To find a maximum atomic spin moment of 2.601 μB, within 0.100 μB, among 12 crystals of space group P4mm that contain cobalt, we calculate the maximum atomic spin moment of single candidates in turn, with PBE in VASP.

Below is the density of states near the Fermi level of each candidate, taken from earlier calculations.

```
candidate    DOS within 0.2 eV of the Fermi level (states/eV per atom)
MnFeCo3Pd3                                                       0.941
MnFe2Co                                                          0.738
CoNi2Cu4Pt                                                       1.056
Fe3CoNiPd                                                        1.121
Fe2Co2Ni3Pt                                                      0.701
Cd3CoAgAu3                                                       0.557
FeCo2Pd                                                          0.864
NbAlCoNi                                                         0.672
Cd3CoAgPt3                                                       0.686
Fe2CoNi                                                          1.048
Co2NiCu4Pt                                                       0.751
AlCoRuSn                                                         0.353
```

A useful guide comes from earlier results for crystals of space group P4mm that contain cobalt. Those with a higher density of states near the Fermi level mostly have a larger maximum atomic spin moment, so we pick candidates with this in mind.

Starting with AlCoRuSn, we obtain 0.514 μB. We fall short of the target, so the next candidate is Co2NiCu4Pt, with a higher density of states near the Fermi level of 0.751 states/eV per atom. Its result is 1.705 μB. A linear estimate from the last two results points to a density of states near the Fermi level of about 1.050 states/eV per atom. Of those left, Fe2CoNi is nearest at 1.048 states/eV per atom. It gives 2.504 μB. The search is finished, since this crystal comes close enough to 2.601 μB. It took three runs.